We look among 9 crystals that contain chromium for one with a degree of spin polarisation near the Fermi level of 18.4 %, within 3.0 %. The candidates are calculated one after the other with LDA, using SIESTA 5.4.2. The geometries were not relaxed with the method used here but beforehand with rev-vdW-DF2.

As a guide, the table below shows the mean atomic mass of each candidate, known beforehand.

| candidate | structure | mean atomic mass (u) |
|---|---|---|
| CrPtS4 | P2/m | 62.6 |
| Cr2SnPbO6 | P4mm | 52.6 |
| CrPtSe4 | P2/m | 93.8 |
| Cr2Ge2O5 | P-3m1 | 36.6 |
| Cr2GePbO6 | P4mm | 48.0 |
| CrTl2Ni3Se4 | P-4m2 | 95.3 |
| CrPtTe4 | P2/m | 126.2 |
| CrPI | P-6m2 | 70.0 |
| CrNiBr3Cl3 | R3 | 57.1 |

Since earlier results for crystals that contain chromium show the degree of spin polarisation near the Fermi level mostly to be lower when the mean atomic mass is higher, the candidates are chosen with this in mind.

Starting with CrTl2Ni3Se4, we obtain a degree of spin polarisation near the Fermi level of 37.4 %. As the result lies above the target, the next choice is CrPtTe4, with a higher mean atomic mass of 126.2 u. It gives 18.7 %. This is the crystal that was sought, so the search stops after two runs.